This entry records a search for the biaxial strain in the (0001) plane that brings the mean nearest-neighbour distance of Li2FeP2S6 (P312) to 2.1870 Å, with a tolerance of 0.0006 Å. Each run uses PBEsol in GPAW 26.7.0. The settings open to calculation are limited to 0, +0.5, +1 and +1.5 %.

A first run at +1 % yields 2.1955 Å. At this stage the result is too high. It is known that stretching a crystal usually moves its atoms apart, so the search moved to +0.5 %, which gave 2.1914 Å. On a linear estimate from the two latest runs, the target lies near -0.04 %. The nearest setting is 0 %, giving 2.1874 Å. That is close enough to the target of 2.1870 Å, and the search stops after three runs.